# Searching crystals that contain magnesium for a target formation energy

There are 12 crystals that contain magnesium to choose from. We want one with a formation energy of −0.883 eV/atom, give or take 0.080 eV/atom. We calculate one candidate at a time with LDA in CP2K 2026.2.

The table below lists the mean nearest-neighbour distance of each candidate. These values come from earlier calculations.

```
candidate	structure	mean nearest-neighbour distance (Å)
MgAlGa3CdSe8	R3m	2.56
MgCdHgSe3	P3m1	2.60
MgGeO3	P4mm	1.84
MgAgAs	half-Heusler	2.67
CaMgSn2O6	R3	2.05
Mg3TeSe2	P3m1	2.59
MgGaInO4	Imma	2.02
MgAlGa3CdO8	R3m	1.96
MgZn3Te2Se2	P3m1	2.51
MgHgS2	P-4m2	2.46
MgMnTe2	P-3m1	2.88
Y4Mg2Ni2CuAg	Amm2	2.71
```

Among crystals that contain magnesium, a larger mean nearest-neighbour distance mostly goes with a higher formation energy. This is known from earlier results. It guided my choice.

The search begins with MgMnTe2. Its formation energy is −0.349 eV/atom. This is too high. So we pick a crystal with a smaller mean nearest-neighbour distance: MgAgAs, with 2.67 Å. It gives −0.230 eV/atom. MgAgAs did not behave as expected. Its result is further from the target. This shows that mean nearest-neighbour distance is not the only factor. We keep searching. Since the result is too high, we look for a smaller mean nearest-neighbour distance. MgHgS2 has 2.46 Å. Its result is −0.845 eV/atom. This is within the tolerance of the target. So this is the crystal we were looking for.